Here we search 11 films that contain thallium for an electron affinity of 3.390 eV, allowing 0.100 eV either way. Every calculation is an r2SCAN run in VASP, made for one candidate before moving on.

Earlier calculations have provided the band gap for every candidate. These are collected in the following table.

```
candidate         crystal structure    film  band gap (eV)
Cs2TlMoF6(110)                Fm-3m  13.5 Å           1.74
TlPbI3(110)                    Cmcm   4.4 Å           1.91
AlInTl2Se4(100)               I-42m   4.0 Å           1.40
TlAgSe(010)                    Pnma   9.2 Å           1.53
TlS(101)                     I4/mcm  10.2 Å           1.50
KTlO(010)                      C2/m   7.2 Å           1.72
CsTlICl(110)                   P4mm  10.3 Å           3.29
GaTlSe2(100)                 I4/mcm   4.0 Å           1.15
ScTlS2(11-20)              P6_3/mmc   9.3 Å           1.69
Ba2TlPCl2(11-20)              P-6m2   8.9 Å           0.69
TlCuSe2(110)                  I-42d   4.1 Å           0.38
```

We are guided by earlier results for films that contain thallium: within this group, a larger band gap mostly goes with a smaller electron affinity.

The first candidate is TlS(101), whose electron affinity comes out at 3.597 eV. The result is above the target. The next candidate should have a larger band gap, and KTlO(010), at 1.72 eV, gives 2.054 eV. A straight line through the last two results puts the target at a band gap of about 1.53 eV. Of the candidates left, TlAgSe(010) (1.53 eV) comes nearest, and it gives 3.433 eV. This crystal is therefore the one we wanted, found after three runs.